Using VASP and TPSS, we look for the share of N replaced by O at which the calculated density of states near the Fermi level of La4B2N5 (C2/m) equals 0.334 states/eV per atom, allowing a deviation of 0.008 states/eV per atom. All calculations start from structures that were relaxed with PBEsol in a previous step. The calculations in this exercise can only be run at the following settings: 0, 40, 60, 80 and 100 %.

Our first run is at 100 %, and it comes out at 0.366 states/eV per atom. Since the first run already sat at an end of the range and came out too high, the search can only move the other way. 80 % gives 0.335 states/eV per atom. That is close enough to the target of 0.334 states/eV per atom, and the search stops after two runs.